# Ir2B3 (C2/m): reaching a target volume per atom by varying the strain along [001] under uniaxial stress

We want to find the strain along [001] under uniaxial stress at which the volume per atom of Ir2B3 (C2/m) reaches 9.876 Å³, within 0.005 Å³. To answer this, we run PET-OMAD-S calculations in UPET 0.3.1. Only the following settings can be computed: -1.5, -0.75, 0, +0.75 and +1.5 %.

A first run at 0 % gives a value of 9.851 Å³. We know that stretching a crystal usually gives it more volume. With the current value too low, this points to +1.5 % as the next setting, and the run there gives 9.895 Å³.

A linear estimate from the last two runs points to about +0.85 %. The nearest setting we can use is +0.75 %, and it gives 9.876 Å³. With 9.876 Å³ at +0.75 %, the target of 9.876 Å³ is met. This took three runs in all.